Calculations with G0W0@PBE in VASP are used, one candidate at a time, to find which of 10 crystals that contain oxygen has a minimum direct gap of 4.4 eV to within 0.1 eV. Relaxed structures were taken from a prior step with PBE.

Already known for all candidates, the mean atomic mass is collected in the table below.

```
candidate  structure  mean atomic mass (u)
LaScTa2O8         P2                  56.1
Mg3ZnO4         Cmmm                  25.3
NaSn2BiO6       P4mm                  56.5
TaAlO4         P-4m2                  45.3
Y3AlO6            R3                  39.0
HfAl2CdO6      P-3m1                  44.1
HfSn3O8         Cmmm                  55.2
Sr2ZrTiO6      Fm-3m                  41.0
GaIn3O6           R3                  51.0
BaCaSeO       P4/mmm                  68.1
```

As earlier results for crystals that contain oxygen show, those with a higher mean atomic mass tend to have a smaller minimum direct gap, which serves as a guide in choosing candidates.

For GaIn3O6, the first candidate, the minimum direct gap comes out as 2.3 eV.

Too low a result points to a lower mean atomic mass, and Mg3ZnO4, at 25.3 u, is calculated next, yielding 5.3 eV.

With the value too high, Y3AlO6 follows, having a higher mean atomic mass of 39.0 u. It gives 6.3 eV.

With Y3AlO6, the result departs from the target rather than approaching it, so mean atomic mass does not account for everything. The search proceeds. Since the value is too high, a crystal with a higher mean atomic mass is chosen next. This is TaAlO4, with 45.3 u, and it gives 4.4 eV.

Here the tolerance is met, and this crystal is the one that was looked for.